### Searching among crystals that contain aluminium for a crystal with a set transverse speed of sound

The task is to find, among 14 crystals that contain aluminium, one with a transverse speed of sound of 2.97 km/s to within 0.08 km/s. I run PBEsol in VASP 6.6.1 for one candidate after another. For every candidate, the mean atomic mass is known in advance and given below.

```
candidate           mean atomic mass (u)
MgAl (P4/mmm)                         26
BaAl4 (Fmmm)                          49
ZnAlAsS (R3m)                         50
Al4GaAs3N2 (I-4m2)                    43
BaCaAlRuO6 (F-43m)                    40
AlGaAg2S4 (I-4)                       55
AlInO3 (R-3)                          38
Al4InSb4P (I-4)                       74
Al2InN3 (Immm)                        35
AlRh2W (P4/mmm)                      104
Ta3Al2W3 (R32)                       144
AlIn5As6 (Pmm2)                       88
HfAl2Ru3 (P-3m1)                      89
AlGa4P5 (I-4m2)                       46
```

The choice follows what earlier results show for crystals that contain aluminium, namely that the transverse speed of sound tends to fall as the mean atomic mass rises.

For MgAl, the first candidate, the transverse speed of sound comes out as 3.84 km/s. That is too high, so I take a crystal with a higher mean atomic mass next: AlGaAg2S4, whose mean atomic mass is 55 u. It gives 2.21 km/s. From the last two results, a linear estimate puts the target at a mean atomic mass of about 41 u. Among the remaining crystals, BaCaAlRuO6 is closest with 40 u. It gives 4.18 km/s. A straight line through the last two results puts the target at a mean atomic mass of about 49 u. Of the candidates left, BaAl4 comes nearest, with 49 u, and it gives 3.01 km/s. That matches the target of 2.97 km/s within the tolerance, and I stop after four runs.